Task: find the strain along [010] under uniaxial stress at which the volume per atom of Al2GaInN4 (Cm) reaches 11.724 Å³, within 0.010 Å³. Each trial is a PBEsol calculation in VASP. The settings that can be run are -2.4, -1.2, 0, +1.2 and +2.4 %, and nothing in between.

The first run, at +1.2 %, gives 11.927 Å³.
So far the result is too high, and it is known that stretching a crystal usually gives it more volume. The search therefore continues with -1.2 % and obtains 11.791 Å³.
The last two runs, joined by a straight line, point to about -2.4 %. At -2.4 %, the nearest setting available, the result is 11.718 Å³.
That is close enough to 11.724 Å³ to lie within the tolerance, so the search stops after three runs.